For Mg2GeSnO6 (R3) we are looking for the pressure that gives a minimum direct gap of 3.496 eV, with a tolerance of 0.020 eV. The calculations use PBEsol in the unnamed plane-wave code. The settings we can run are 0, 2, 4 and 8 GPa, and those are the only ones available to us.

The first run is at 0 GPa, and it gives 3.314 eV.

Starting at the edge of the available settings gave a value below what we want. Nothing lies past that edge, so the search can only continue inward, with 4 GPa. That run gives 3.482 eV.

So 4 GPa does it, with 3.482 eV. We got there in two runs.